Finding the biaxial strain in the (0001) plane that gives ZrHf2SiC2 (P3m1) the wanted volume per atom

Here's a search for the biaxial strain in the (0001) plane at which ZrHf2SiC2 (P3m1) has a volume per atom of 14.308 Å³ (tolerance 0.040 Å³). All runs are PBEsol, done in VASP 6.6.1. Only -3.6, -2.4, -1.2 and 0 % are available as settings for the runs, so intermediate values can't be checked directly.

At -3.6 %, the first calculation comes out at 13.783 Å³. The current value is too low, and stretching a crystal usually gives it more volume. That makes -1.2 % the sensible next step. It gave 14.212 Å³. Right direction, not enough distance. Going further to 0 % gives 14.432 Å³. The target of 14.308 Å³ falls between the results for -1.2 % and 0 %, two neighbouring settings, yet neither one is close enough. -1.2 % comes nearest at 14.212 Å³. Interpolating linearly between them puts the target at roughly -0.7 %.